**Which of the crystals of space group Pmm2 has the wanted volume per atom**

Target: a volume per atom of 14.88 Å³, within 0.40 Å³. The candidates are 15 crystals of space group Pmm2. We run rev-vdW-DF2 calculations in VASP, one crystal after another. The table below gives the known mean atomic mass of each candidate.

```
candidate  mean atomic mass (u)
ReW2MoSe8                106.80
MgSn3O4                   55.55
TaSn2SbO6                 63.61
Al4B4SbN7                 23.19
NbReMo2S8                 60.62
HfSiSnC                   84.32
SiSnC2                    42.70
GaB3P2N2                  24.01
ReW2MoS8                  75.53
LaTaPb2O6                 83.03
SnPbO2                    89.48
NbW3S8                    75.08
ReW2MoTe8                139.22
TiMnS2Br2                 54.46
CrGaS2Br2                 57.61
```

The choice is guided by earlier results for crystals of space group Pmm2. They show that a higher mean atomic mass mostly comes with a larger volume per atom.

The first candidate is TiMnS2Br2. Its volume per atom comes out as 21.81 Å³. The result is above the target. The next candidate should have a lower mean atomic mass. We take Al4B4SbN7, whose mean atomic mass is 23.19 u, and get 13.03 Å³. The last two results suggest, by a straight line, a mean atomic mass of about 29.78 u. Among those left, GaB3P2N2 is nearest with 24.01 u. It yields 13.91 Å³. Below target. The next choice is SiSnC2, with a higher mean atomic mass of 42.70 u. Its result is 14.87 Å³. This crystal meets the target of 14.88 Å³ within the tolerance. We stop here, after four runs.